Among 8 crystals of space group P3, we look for a crystal whose effective electron mass equals 0.43 mₑ within 0.01 mₑ. Each candidate is calculated in turn with r2SCAN in the unnamed code. We collect the band gap of the candidates, taken from earlier calculations, in the following table.

```
candidate         band gap (eV)
AlGaI6O18                 3.973
Sc3Al3GaIn4BN12           1.687
Ba2Al3GaO8                4.338
Ba2Al3InO8                3.448
Ba2GaIn3O8                2.133
Sc3Al3Ga3In2BN12          2.102
Ba2ScAl3O8                4.258
Na3S2O                    1.554
```

We rely on earlier results for crystals of space group P3, in which a larger band gap mostly accompanies a larger effective electron mass, to select among the candidates.

For Sc3Al3Ga3In2BN12, the first candidate, we obtain an effective electron mass of 0.26 mₑ. Since the result is too low, the next candidate has a larger band gap. For Ba2Al3InO8 (3.448 eV), we obtain 0.49 mₑ. This is too high, so we turn to a crystal with a smaller band gap: Ba2GaIn3O8, with 2.133 eV, gives 0.33 mₑ. Search terminated without result. From the results so far and the search rule, the sought crystal should have a band gap between 2.133 eV and 3.448 eV. None of the untried candidates falls in this interval. Closest value obtained: 0.49 mₑ, for Ba2Al3InO8.